To locate the share of C replaced by Ge giving a maximum zone-centre vibration frequency of 640.49 cm⁻¹ (within 10.00 cm⁻¹) for SiC (zinc blende), a series of PET-OMAD-S calculations was run in UPET 0.3.1. The grid of settings comprised 0, 25, 50, 75 and 100 % only.

The first run, at 75 %, gave 572.93 cm⁻¹. Since the value was below the target and one run gave no indication of direction, a second calculation was performed at 50 %, yielding 638.33 cm⁻¹. The result met the target of 640.49 cm⁻¹ within the tolerance, so no further runs were made.